I tried to determine the pressure at which Al2CoRu (P4/mmm) reaches a Fermi velocity of 4.04 ×10⁵ m/s, allowing a deviation of 0.01 ×10⁵ m/s. All runs were done with PBEsol in VASP. Only 0, 3, 6 and 9 GPa could be used as settings in my runs.

I began with a run at 9 GPa, which gave 4.14 ×10⁵ m/s.

I began with the extreme setting, but the value it gave was too high. All remaining settings lay on one side of it. With 6 GPa I obtained 4.09 ×10⁵ m/s.

From a linear estimate based on the last two runs, the target should be at about 3.0 GPa. I ran the closest available setting, 3 GPa, and got 4.04 ×10⁵ m/s.

That is close enough to the target of 4.04 ×10⁵ m/s, and the search ended after three runs.

All of the runs from this section are summarised below in the order they were made.

\begin{tabular}{lr}
\hline
pressure (GPa) & mean Fermi velocity (×10⁵ m/s) \\
\hline
9 & 4.14 \\
6 & 4.09 \\
3 & 4.04 \\
\hline
\end{tabular}